Finding a target volume per atom among crystals of space group P3m1

Among 9 crystals of space group P3m1, I searched for the one whose volume per atom is 18.40 Å³, with a tolerance of 0.60 Å³. I calculated the volume per atom for each candidate in turn using LDA in VASP 6.6.1. Before calculating anything, I listed the known mean atomic mass of every candidate.

| candidate | mean atomic mass (u) |
|---|---|
| HfTeS | 113 |
| Cd2S | 86 |
| Cd2SeS | 84 |
| ScAl15N16 | 21 |
| BiTeI | 154 |
| CaBeBC | 18 |
| Zn2GeS3 | 50 |
| GaInN2 | 53 |
| GaAlN2 | 31 |

I chose the next candidate based on earlier results for crystals of space group P3m1, where a higher mean atomic mass usually comes with a larger volume per atom.

The search started with ScAl15N16, whose volume per atom turned out to be 10.45 Å³. Because the result was too low, I looked for a higher mean atomic mass and chose Zn2GeS3 at 50 u. I got 20.88 Å³. To bring the result down, I went to GaAlN2, which has a lower mean atomic mass (31 u). Its result was 10.68 Å³. In the end, the search gave no crystal in the range I needed. My results and the search rule placed the wanted mean atomic mass between 31 u and 50 u, and none of the candidates still open to me has a value there. The nearest result I obtained belongs to Zn2GeS3, with 20.88 Å³.